# Setting the lattice parameter a of TaNbC2 (P4/mmm) by pressure

At what pressure does the lattice parameter a of TaNbC2 (P4/mmm) reach 3.1323 Å, within 0.0020 Å? We answer this with r2SCAN calculations in VASP. Only 0, 2.5, 5 and 10 GPa can be used as settings for the runs.

The first run, at 0 GPa, gives 3.1641 Å. Pressure usually shortens the lattice parameters, as is well established. With the value too high, the search moves to 2.5 GPa and obtains 3.1559 Å. From the last two runs, a linear estimate gives roughly 9.7 GPa. The run at 10 GPa, the closest available, yields 3.1336 Å. That is close enough: 3.1336 Å at 10 GPa, against a target of 3.1323 Å.